For 11 films that contain nitrogen, the task is to find one whose density of states near the Fermi level equals 0.40 states/eV per atom within 0.01 states/eV per atom, by calculating the density of states near the Fermi level of single candidates in SIESTA with PBEsol.

The mean nearest-neighbour distance of each candidate is known from earlier calculations and is listed below.

| candidate | crystal structure | film | mean nearest-neighbour distance (Å) |
|---|---|---|---|
| TiN(110) | rock salt | 7.5 Å | 2.02 |
| InN(110) | – | 8 Å, In at the surface | 2.28 |
| Nb3CN2(010) | Amm2 | 18.3 Å | 2.07 |
| ZrN(001) | rock salt | 9.1 Å | 2.21 |
| Ti3CN2(001) | I4/mmm | 6.4 Å | 2.07 |
| TiVCN(110) | P4/mmm | 6.2 Å | 2.02 |
| ZrTiN2(110) | P4/mmm | 8.9 Å | 2.12 |
| Al2RuN3(010) | Pmmn | 6.2 Å | 2.02 |
| Nb3V2N5(11-20) | – | 7 Å, V at the surface | 2.08 |
| RuAsN(100) | Pmn2_1 | 7.1 Å | 1.95 |
| TiWN2(10-10) | P-3m1 | 4.9 Å | 2.04 |

For films that contain nitrogen, earlier results indicate that the density of states near the Fermi level is mostly lower where the mean nearest-neighbour distance is larger. The candidates are chosen on this basis.

1. Starting with Al2RuN3(010), a value of 0.57 states/eV per atom was obtained.
2. As the last result is too high, ZrTiN2(110), with a larger mean nearest-neighbour distance (2.12 Å), was calculated next and gave 0.48 states/eV per atom.
3. A straight line through the last two results put the target at a mean nearest-neighbour distance of about 2.21 Å. Of the remaining candidates, ZrN(001) came nearest (2.21 Å) and gave 0.41 states/eV per atom.

The target of 0.40 states/eV per atom is thereby met within the tolerance, and this crystal is identified as the one sought.